This memo describes a search for the share of Al replaced by In at which AlSiCN (P3m1) has a transverse speed of sound of 5.53 km/s, with a tolerance of 0.10 km/s. The calculations use PBEsol in VASP. Calculations are available only at the following settings: 0, 33.3, 66.7 and 100 %.

A first calculation at 66.7 % yields 4.80 km/s. The result lies below the target. To establish the direction, a second run is carried out at 0 %, which yields 6.65 km/s. The linear estimate based on the last two runs is approximately 40 %. The closest setting that can be used is 33.3 %, and it yields 5.57 km/s. This meets the tolerance, and the search is complete after three runs.